Goal: find the strain along [11-20] under uniaxial stress at which the band gap of AlN (wurtzite) equals 3.97 eV to within 0.01 eV. Method: PBE calculations in GPAW. The available settings are -1, 0, +1 and +2 %. Values between them cannot be run.

We start at 0 %. The result is 4.00 eV. The value is above the target. With only one run we cannot tell which way to move, so we try +1 %. The result is 3.93 eV. No available setting meets the tolerance. The settings 0 % and +1 % are neighbours, and the target of 3.97 eV falls between their results. Of these, 0 % comes closest, with 4.00 eV. Linear interpolation between them places the target at about +0.4 %.